Among 8 crystals of space group I-4 that contain sulfur, we look for a transverse speed of sound of 2.4 km/s, within 0.1 km/s. The transverse speed of sound of each candidate is calculated in turn, with PET-OMat-S in UPET 0.3.1.

The table below lists the volume per atom of each candidate, taken from earlier calculations.

```
candidate   volume per atom (Å³)
BeSO4                       12.3
LiIn2AgS4                   24.3
Li2BeSnS4                   20.0
BeAg2SnS4                   21.6
AlTlAg2S4                   24.0
ZnInCdCuS4                  22.3
Ga2HgS4                     23.7
VZnCu2S4                    18.8
```

Earlier results for crystals of space group I-4 that contain sulfur show that those with a larger volume per atom mostly have a lower transverse speed of sound. We use this to guide the choice.

For LiIn2AgS4, our first candidate, the calculation gives 2.0 km/s. That is too low, so we turn to a crystal with a smaller volume per atom: ZnInCdCuS4, with 22.3 Å³. It gives 2.4 km/s. That is within the tolerance, so this crystal is the one we wanted.